Adjusting pressure to reach a chosen lattice parameter b in Cu3Sn (Pmmn)

Task: find the pressure at which the lattice parameter b of Cu3Sn (Pmmn) reached 5.41 Å, within 0.01 Å. Calculations were run with PBE in VASP. Runs were possible only at 0, 3, 6 and 9 GPa.

Run 1 was made at 0 GPa and gave 5.50 Å. So far the result was too high. It is known that pressure usually shortens the lattice parameters. On that basis 6 GPa was chosen next. It gave 5.41 Å. The result lay within the tolerance, so the search stopped there.